The task is to find, among 14 films with (10-10) faces, one with a maximum atomic spin moment of 2.07 μB within 0.10 μB. Each candidate is calculated in turn with PBE in Quantum ESPRESSO.

Earlier calculations give the following values of density of states near the Fermi level for the candidates.

| candidate | crystal structure | film | DOS within 0.2 eV of the Fermi level (states/eV per atom) |
|---|---|---|---|
| MnBi(10-10) | NiAs type | 7.5 Å | 0.49 |
| NiPd(10-10) | R-3m | 5.4 Å | 1.73 |
| NiRu3(10-10) | – | 9 Å, Ni at the surface | 1.59 |
| TiNb3C2(10-10) | – | 11 Å, Ti at the surface | 0.66 |
| CoPd(10-10) | R-3m | 6.2 Å | 1.25 |
| Cr3Sb2P(10-10) | – | 10 Å, P at the surface | 0.59 |
| Mn3Zn3Te4Se2(10-10) | – | 11 Å, Se at the surface | 0.31 |
| Co2Pd(10-10) | P6_3/mmc | 7.2 Å | 1.39 |
| CrSb(10-10) | NiAs type | 7.0 Å | 0.43 |
| FeGe(10-10) | P6/mmm | 5.7 Å | 0.65 |
| Fe2Si(10-10) | P-3m1 | 6.8 Å | 0.78 |
| NbMnAs2(10-10) | – | 9 Å, As at the surface | 0.73 |
| MnFeTe2(10-10) | P-3m1 | 3.6 Å | 0.96 |
| FeBC(10-10) | P6_3mc | 9.4 Å | 0.46 |

For films with (10-10) faces, earlier results suggest that a higher density of states near the Fermi level mostly comes with a smaller maximum atomic spin moment. The candidates are picked with this in mind.

Candidate one, FeGe(10-10), has a maximum atomic spin moment of 2.19 μB.

Since the value is too high, the search moves to a higher density of states near the Fermi level. The choice is NbMnAs2(10-10) (0.73 states/eV per atom), which gives 3.32 μB.

This is a step in the wrong direction: NbMnAs2(10-10) does not follow the rule of thumb, showing that density of states near the Fermi level is not the only factor. The search continues. Since the value is too high, the search moves to a higher density of states near the Fermi level. The choice is CoPd(10-10) (1.25 states/eV per atom), which gives 2.05 μB.

The search therefore ends here, after three runs, with the crystal that reaches 2.07 μB.